Searching films with (110) faces that contain arsenic for a chosen ionisation energy

In this example we search among 9 films with (110) faces that contain arsenic. The goal is an ionisation energy of 5.37 eV, within 0.04 eV. We run LDA calculations in CP2K, one candidate after another. Earlier calculations give the mean nearest-neighbour distance of each candidate. The table below lists these values.

```
candidate	crystal structure	film	mean nearest-neighbour distance (Å)
Mn2As2O7(110)	C2/m	5.2 Å	1.756
ScAsO4(110)	I4_1/amd	4.8 Å	1.763
ZnGeAs2(110)	–	8 Å, As at the surface	2.382
In2SbAs(110)	I-42d	11.2 Å	2.657
Zn2Ge2BiAs3(110)	–	8 Å, Bi at the surface	2.416
Zn2Ge2As3P(110)	–	8 Å, P at the surface	2.340
InAs(110)	zinc blende	4.3 Å	2.570
BAs(110)	zinc blende	22.0 Å	2.034
Ga3AsN2(110)	Cmc2_1	10.3 Å	2.002
```

Earlier work on films with (110) faces that contain arsenic gives us a hint. If the mean nearest-neighbour distance is larger, the ionisation energy is mostly lower. We follow this hint when choosing.

Our first choice is Mn2As2O7(110). For it we obtain 5.87 eV. The value lies above the target. The next candidate should have a larger mean nearest-neighbour distance. Ga3AsN2(110) has 2.002 Å, and it gives 5.56 eV. The result is above what we want. We turn to BAs(110), which has a larger mean nearest-neighbour distance of 2.034 Å. Its calculation gives 5.20 eV. After three runs, the search has not found the crystal it was looking for. The search rule and the results so far both point to a mean nearest-neighbour distance between 2.002 Å and 2.034 Å. We checked the remaining candidates against this range. None of them falls inside it. For comparison, the closest result was 5.20 eV, for BAs(110).